Screening crystals that contain antimony by band gap

Which of 12 crystals that contain antimony has a band gap of 1.083 eV, within 0.040 eV? We calculate the band gap for one candidate at a time, using HSE06@PBE in GPAW. A different method, LDA, was used to relax the structures first. The mean atomic mass is already known for every candidate. It is listed below.

| candidate | structure | mean atomic mass (u) |
|---|---|---|
| Al2SbAs | Pmn2_1 | 62.66 |
| Li2TaSbN4 | C2/m | 46.58 |
| AlGa2InSb4 | Cm | 96.04 |
| CsHgSbSe2S | Cmc2_1 | 107.54 |
| Bi5SbTe5Se4 | Cm | 141.37 |
| GaAlSb2 | Ima2 | 85.06 |
| Cs2Cd2Sb2SeS5 | Cm | 81.12 |
| Al3GaSb4 | P-4m2 | 79.71 |
| Al6Sb2As3P | Pmm2 | 55.10 |
| Cs2Hg2Sb2Se3S3 | Cm | 103.63 |
| Li2TaSbO6 | R3 | 41.26 |
| K3Sb | Fm-3m | 59.76 |

Among crystals that contain antimony, a higher mean atomic mass has mostly gone with a smaller band gap in earlier results. This helps us decide which candidate to try. First in line is Al2SbAs. The calculated band gap is 1.378 eV. That is too high, so next we pick a crystal with a higher mean atomic mass: Al3GaSb4, at 79.71 u. It gives 1.451 eV. The result for Al3GaSb4 moved away from the target, against the rule of thumb. So the mean atomic mass is not all that matters. The search goes on. We are above the target, so the next crystal should have a higher mean atomic mass. AlGa2InSb4 fits, with 96.04 u, and gives 0.797 eV. Drawing a straight line through the last two results, we expect the target near a mean atomic mass of 88.90 u. The closest remaining candidate is GaAlSb2 at 85.06 u, and it gives 1.100 eV. This crystal meets the target of 1.083 eV. The search took four runs.